Question: which of these 12 crystals of space group P3m1 reaches an effective electron mass of 0.27 mₑ, within 0.02 mₑ? I answer it by calculating candidates one by one with r2SCAN in VASP 6.6.1.

From earlier calculations, the candidates have the following minimum direct gaps.

| candidate | minimum direct gap (eV) |
|---|---|
| MgZn5Se3S3 | 2.18 |
| Ga3In3AsP5 | 1.02 |
| Mg4SiSnO8 | 3.69 |
| Zn3Cd2HgS6 | 1.26 |
| YScAlN3 | 1.94 |
| Sc5Al3N8 | 2.32 |
| Mg2Zn4Se3S3 | 2.27 |
| Mg5HgTe3S3 | 0.73 |
| ZrSi3C4 | 1.45 |
| Al2Ga3BN6 | 3.28 |
| MgBeHg2Te4 | 0.57 |
| GaAgO2 | 1.79 |

Earlier results for crystals of space group P3m1 show that those with a larger minimum direct gap mostly have a larger effective electron mass. I use this to choose the next candidate. The first candidate is YScAlN3. Its effective electron mass is 0.31 mₑ. The value is too high, so the next candidate is GaAgO2, with a smaller minimum direct gap of 1.79 eV. It yields 0.25 mₑ. This crystal is the answer, and I need no further candidates.